Selection of a crystal with a given c-axis Drude plasma energy from crystals that contain yttrium

Among 8 crystals that contain yttrium, a crystal with a c-axis Drude plasma energy of 5.12 eV (tolerance 0.10 eV) is sought. Each candidate is calculated separately with r2SCAN in the unnamed plane-wave code. Earlier calculations give the following values of volume per atom for the candidates.

| candidate | volume per atom (Å³) |
|---|---|
| YTiGa (P4/nmm) | 21.672 |
| La2Y2O (P4/mmm) | 26.139 |
| YRh2Si2 (I4/mmm) | 16.251 |
| YNi2P2 (I4/mmm) | 13.924 |
| Y3Zn2Cu (P4/mmm) | 22.008 |
| YAu2 (I4/mmm) | 20.867 |
| Y3Zn2Ag (P4/mmm) | 23.003 |
| YAuSn (P6_3mc) | 23.540 |

The choice is guided by earlier results for crystals that contain yttrium: in these, the c-axis Drude plasma energy is mostly lower where the volume per atom is larger.

1. For Y3Zn2Ag, the first crystal calculated, the c-axis Drude plasma energy comes out as 3.40 eV.
2. Below target. Selecting a smaller volume per atom: YRh2Si2, volume per atom 16.251 Å³, result 5.30 eV.
3. To lower the result, YAu2 is chosen, whose volume per atom is larger (20.867 Å³). Its value is 5.11 eV.

The value lies within the tolerance around the target of 5.12 eV, so this crystal is the one sought.